The task is to pick from 13 films with (11-20) faces that contain tellurium the one whose ionisation energy comes within 0.050 eV of 4.843 eV. Calculations with r2SCAN in VASP 6.6.1 are run for one candidate at a time. We start from structures that had already been relaxed with PBE.

Earlier calculations give the band gap of each candidate, as listed in the table below.

```
candidate          crystal structure    film  band gap (eV)
Pb5TeS4(11-20)                  R-3m   8.6 Å            1.6
AgSbTe2(11-20)                  R-3m   8.7 Å            0.4
Cd5Te4S(11-20)                   R3m   9.2 Å            1.8
Sn3Te2Se(11-20)                P-3m1   8.9 Å            0.8
Ge2SnTeSe2(11-20)               P3m1   8.3 Å            1.0
ZnTe(11-20)                 wurtzite  10.9 Å            2.3
BeTe(11-20)                 wurtzite  16.0 Å            2.6
GeTe(11-20)                      R3m   8.5 Å            0.8
Cd2TeSe(11-20)                  P3m1   4.5 Å            2.5
MgTe(11-20)                 wurtzite   6.9 Å            3.2
Pb2TeS(11-20)                   R-3m   8.9 Å            1.5
MgCd2Te3(11-20)                 P3m1   9.3 Å            2.1
NaBiTe2(11-20)                  R-3m   9.0 Å            1.4
```

Among films with (11-20) faces that contain tellurium, earlier results show that a larger band gap mostly goes with a higher ionisation energy. This trend helps us decide which candidate to try next. First we calculate Cd2TeSe(11-20) and obtain an ionisation energy of 5.981 eV. The value lies above the target, so the next candidate should have a smaller band gap. We take GeTe(11-20), with 0.8 eV, and obtain 4.868 eV. We have therefore found the crystal we were looking for, after two runs in total.